To find the biaxial strain in the (0001) plane giving ZrReTeS3 (P3m1) a density of 6.827 g/cm³ (tolerance 0.020 g/cm³), a series of PBE+D3(BJ) calculations was carried out in GPAW 26.7.0. Runs can be carried out at -1.2, 0, +1.2 and +2.4 %, and nowhere in between.

A first run at 0 % yields 6.701 g/cm³. At this stage the result is too low. It is known that stretching a crystal usually lowers its density, so the search moved to -1.2 %, which gave 6.836 g/cm³. This lies within the tolerance, so the search ends here.